The search seeks, among 9 crystals that contain hafnium, one with a maximum atomic spin moment of 1.91 μB to within 0.08 μB, calculating each candidate in turn with revTPSS in VASP 6.6.1. Structures had previously been relaxed with PBEsol. From earlier calculations, the candidates have the following densities of states near the Fermi level.

| candidate | structure | DOS within 0.2 eV of the Fermi level (states/eV per atom) |
|---|---|---|
| HfFe2PbO6 | R32 | 0.461 |
| HfCoSi | half-Heusler | 1.174 |
| CaHfFe2O6 | R32 | 0.417 |
| HfVO4 | I-4m2 | 0.543 |
| BaHfFe2O6 | R32 | 0.485 |
| HfRuPb2O6 | I4/m | 0.279 |
| Sr2HfRuO6 | I4/m | 0.260 |
| BaHfFe2O6 | P4/mmm | 0.465 |
| Hf2CoNiSi2 | R3m | 1.052 |

For crystals that contain hafnium, earlier results indicate that the maximum atomic spin moment mostly falls as the density of states near the Fermi level rises: a higher density of states near the Fermi level usually means a smaller maximum atomic spin moment. This informs the selection.

For BaHfFe2O6 (R32), the first candidate, the maximum atomic spin moment comes out as 2.76 μB. Too high, so the search turns to a higher density of states near the Fermi level, choosing Hf2CoNiSi2 (1.052 states/eV per atom), which gives 0.47 μB. To raise the result, HfVO4, with a lower density of states near the Fermi level of 0.543 states/eV per atom, is calculated next: 1.03 μB. The results so far and the search rule place the sought crystal at a density of states near the Fermi level between 0.485 states/eV per atom and 0.543 states/eV per atom, but none of the remaining candidates falls in this range. The closest result, 2.76 μB, was obtained for BaHfFe2O6 (R32).